So we have 10 crystals of space group P6_3mc to pick from. Target density: 5.4 g/cm³, tolerance 0.2 g/cm³. Calculations are PBEsol in Quantum ESPRESSO 7.5, one crystal at a time.

What we know going in is the mean atomic mass of every candidate:

```
candidate  mean atomic mass (u)
AlB2N3                     15.1
LiRuN                      40.7
Ga3PN2                     44.7
LiTlGe                     94.6
TiSi2C3                    23.3
LiAlPI                     47.9
Sc2SeSO                    43.4
GaInN2                     53.1
MgCd4O5                    55.4
TaSiC2                     58.3
```

Earlier results for crystals of space group P6_3mc show a pattern. Those with a higher mean atomic mass mostly have a higher density. We use that to pick the next candidate.

Let's begin with AlB2N3. We get 3.4 g/cm³. Too low. So next we want a higher mean atomic mass. That's Sc2SeSO, at 43.4 u. It gives 4.2 g/cm³. The straight line through the last two results hits the target near 85.8 u in mean atomic mass. Of the crystals left, LiTlGe is nearest, with 94.6 u. It comes out at 7.3 g/cm³. Put a straight line through the last two results. It puts the target at a mean atomic mass of about 63.2 u. Of those left, TaSiC2 comes closest, at 58.3 u. It gives 7.9 g/cm³. The result for TaSiC2 moved away from the target. That goes against the rule of thumb. So the mean atomic mass isn't all that counts. We keep going. With the value too high, a candidate with a lower mean atomic mass follows. Ga3PN2, whose mean atomic mass is 44.7 u, gives 5.3 g/cm³. That is within the tolerance of the target. So we have found it, after five runs.